The task is to pick, from 11 films with (11-20) faces, a crystal with an electron affinity of 3.80 eV within 0.07 eV. We calculate the electron affinity with PBE in CP2K, one candidate at a time. The following table gives the band gap of the candidates, as found in earlier calculations.

```
candidate,crystal structure,film,band gap (eV)
Ge3Sn(11-20),P3m1,"6.3 Å, H-capped",1.67
Al2SbAs(11-20),R3m,10.6 Å,0.56
InAlSb2(11-20),R3m,6.8 Å,0.19
Ga5In3Sb2N10(11-20),–,"8 Å, Sb at the surface",1.36
AlGaSbP(11-20),P3m1,8.2 Å,1.17
Sc2AlInN4(11-20),P3m1,3.5 Å,1.82
BaCd2TeC(11-20),P3m1,4.4 Å,0.69
CuScO2(11-20),P6_3/mmc,8.1 Å,2.09
SiSn2C(11-20),P3m1,3.9 Å,0.27
Zn2TeSe(11-20),R3m,8.4 Å,1.75
AlGaInAs3(11-20),P3m1,4.2 Å,1.69
```

Since earlier results for films with (11-20) faces show that a larger band gap mostly goes with a smaller electron affinity, this trend serves as a guide in the search.

A first calculation for Sc2AlInN4(11-20) yields an electron affinity of 2.68 eV.

This is too low, so we turn to a crystal with a smaller band gap: Al2SbAs(11-20), with 0.56 eV. It gives 4.50 eV.

The last two results, taken along a straight line, point to a band gap of about 1.04 eV. Among those left, AlGaSbP(11-20) with 1.17 eV is nearest, and it gives 3.97 eV.

A straight line through the last two results puts the target at a band gap of about 1.37 eV. Of the remaining candidates, Ga5In3Sb2N10(11-20) comes nearest with 1.36 eV, and it gives 3.64 eV.

A search of this kind can end without a result, and this one did. The rule that steered the search, together with the values already obtained, places the wanted band gap between 1.17 eV and 1.36 eV. None of the remaining candidates lies in that interval, and the closest result, 3.64 eV, belonged to Ga5In3Sb2N10(11-20).